## GeSnO4 (single layer): adjusting strain along a shortest lattice vector under uniaxial stress to reach a required minimum direct gap

We seek the strain along a shortest lattice vector under uniaxial stress for which the calculated minimum direct gap of GeSnO4 (single layer) equals 3.253 eV within 0.009 eV. All runs use PBE in FLEUR. The structures used here come from an earlier relaxation with PBEsol. Calculations are available only at the following settings: -1.6, -0.8, 0, +0.8 and +1.6 %.

Starting at 0 %, the calculation gives 3.205 eV.

With the value below the target and no trend yet known, the next run is at -0.8 %. It yields 3.252 eV.

The target is reached within the tolerance after two runs, and the search ends here.